For Zr3HfO8 (P-42m), I need the biaxial strain in the (001) plane that brings the band gap to 5.982 eV, within 0.020 eV. The runs use HSE06@PBE in GPAW. Structural relaxation was done separately, with PBEsol. I have no settings other than -1, 0, +1 and +2 % to work with.

The first run, at 0 %, gives 6.169 eV. The result is too high. With only one point I do not know which way to move, so I run +2 %: 5.759 eV.

A linear estimate gives about +0.9 %. I take +1 %, the nearest setting, and get 5.973 eV. That is within the tolerance, so I stop here.